Using Quantum ESPRESSO 7.5 with PBE, we search for the pressure at which the effective hole mass of LiAlO2 (R-3m) equals 1.760 mₑ, allowing 0.007 mₑ. Runs can be performed at 0, 3, 6 and 12 GPa, but not at any intermediate setting.

The first calculation, at 12 GPa, yields 1.694 mₑ.

A value that is too low at an end setting leaves only one direction open. Moving that way, we try 3 GPa next and find 1.797 mₑ.

A linear estimate from the last two results points to about 6.2 GPa, so we run at 6 GPa and obtain 1.756 mₑ.

This is within the tolerance, so the search ends here after three runs.

Below is a summary of every run so far, listed in the order they were done.

```
pressure (GPa)	hole mass (mₑ)
12	1.694
3	1.797
6	1.756
```